Search among 11 crystals that contain tin for a band gap of 2.595 eV, within 0.100 eV. Method: PBEsol in SIESTA 5.4.2, one candidate per run. Before these calculations, all structures had been relaxed with r2SCAN.

Candidates and their known mean atomic mass:

| candidate | structure | mean atomic mass (u) |
|---|---|---|
| Hf2SnO6 | P-3m1 | 63.52 |
| Ag2Sn | Cmcm | 111.48 |
| Si2GeSnO8 | C2 | 31.29 |
| Mg2GeSnP4 | I-4 | 45.48 |
| Sr2HfSnO6 | Fm-3m | 56.84 |
| Lu4CoSn8 | Pmm2 | 131.42 |
| NiAuSn2 | P-3m1 | 123.27 |
| SnSiO4 | R-3m | 35.13 |
| ZnCdSn6Te8 | I4/mmm | 119.43 |
| Si2SnO6 | C222 | 30.10 |
| AgSnBi | R-3m | 145.19 |

The choice relies on earlier results for crystals that contain tin: where the mean atomic mass is higher, the band gap is mostly smaller.

First candidate: ZnCdSn6Te8. Its band gap is 0.000 eV.

The value is too low. Mg2GeSnP4, with a lower mean atomic mass of 45.48 u, comes next and gives 1.540 eV.

That is too low. Next comes a crystal with a lower mean atomic mass: Si2SnO6, at 30.10 u. It gives 3.347 eV.

By a linear estimate from the last two results, the target lies at about 36.50 u in mean atomic mass. Next is SnSiO4 (35.13 u): 2.655 eV.

This crystal satisfies the search for 2.595 eV. Total: four runs.